**Matching a chosen maximum atomic spin moment within crystals of space group Fm-3m**

A maximum atomic spin moment of 2.90 μB, to within 0.20 μB, is wanted from among 9 crystals of space group Fm-3m. The maximum atomic spin moment is worked out in VASP with PBE+U, one crystal at a time.

Each candidate has a known volume per atom from earlier calculations. They are as follows.

\begin{tabular}{lr}
\hline
candidate & volume per atom (Å³) \\
\hline
Eu6Zn23Si & 19.6 \\
Ba2CrOsO6 & 13.2 \\
Gd3Ni8Sb4 & 17.0 \\
TaCrPb2O6 & 13.0 \\
Rb2InNiF6 & 16.6 \\
Gd6Al16Ir7 & 17.6 \\
Ba2CrSeO6 & 13.2 \\
MnNi6O8 & 9.9 \\
Sr2VRhO6 & 12.0 \\
\hline
\end{tabular}

Earlier results suggest a rule for crystals of space group Fm-3m. Those with a larger volume per atom mostly show a larger maximum atomic spin moment, and the next candidate is picked accordingly.

1. For Ba2CrSeO6, the first candidate, the maximum atomic spin moment is 3.18 μB.
2. Above the target, so the search moves to a smaller volume per atom. TaCrPb2O6, with 13.0 Å³, gives 2.87 μB.

That result meets the target of 2.90 μB, and the search stops after two runs.